Among 12 crystals of space group R3m, the aim is to find one with a minimum direct gap of 1.30 eV, within 0.10 eV, calculating one candidate at a time with LDA in SIESTA. Relaxed structures were taken from a prior step with PBEsol. Already known for all candidates, the mean atomic mass is collected in the table below.

```
candidate   mean atomic mass (u)
Ti2Pt2SiGe                  97.8
TiSiC2                      25.0
Al4GaN5                     24.8
AlGaHgO4                    51.6
Sn4SeS7                     64.9
Zn4CdS5                     53.4
AlInTeC                     70.4
AlGa6As7                    69.3
Ga2AsP                      61.3
BaSrZr2O6                   50.3
Ga2O3                       37.5
InGaZnO4                    44.8
```

For crystals of space group R3m, earlier results indicate that a higher mean atomic mass usually comes with a smaller minimum direct gap. The search uses this as a guide.

Starting with AlGaHgO4, the calculation gives 0.57 eV. The result is too low, so the next candidate should have a lower mean atomic mass: Ga2O3, at 37.5 u, which gives 1.90 eV. From a straight line through the last two points, a mean atomic mass of about 43.9 u should meet the target. The nearest candidate left is InGaZnO4, at 44.8 u, giving 1.30 eV. The tolerance is satisfied, which identifies this crystal as the one the search was looking for.